# Screening crystals of space group I-42d for a chosen minimum direct gap

Among 11 crystals of space group I-42d, find one with a minimum direct gap of 0.632 eV (tolerance 0.100 eV). Calculations: HSE06 in VASP, one candidate per run. Geometries come from an earlier relaxation with PBEsol. Each candidate's mean atomic mass is known in advance:

```
candidate	mean atomic mass (u)
Cd2GeO4	51.6
ZnSnAs2	83.5
ZnSnSb2	106.9
TiCdN2	47.1
CuBTe2	82.4
ZnSnP2	61.5
CdCN2	38.1
GeS2	45.6
AlCuS2	38.7
InAlN2	42.5
AlAgS2	49.7
```

The choice uses a trend from earlier results for crystals of space group I-42d: where the mean atomic mass is higher, the minimum direct gap is mostly smaller.

First candidate ZnSnAs2, result 0.735 eV.

Since the value is too high, the next candidate is ZnSnSb2, whose mean atomic mass is higher (106.9 u). Result: 0.586 eV.

That is the one, so no further candidates need to be checked.